We have been determining, by calculation with PBEsol in VASP, which strain along [0001] under uniaxial stress gives LuF3 (P-3c1) a density of 9.185 g/cm³ to within 0.007 g/cm³. Only the settings 0, +1.2, +2.4 and +3.6 % were available for runs, and no values between them have been computed.

The search opened with a run at +1.2 %, which gave 9.139 g/cm³. Since stretching a crystal usually lowers its density, and the value found so far was too low, the search shifted to 0 %, where the result was 9.188 g/cm³. Since this is within the tolerance, the search was complete.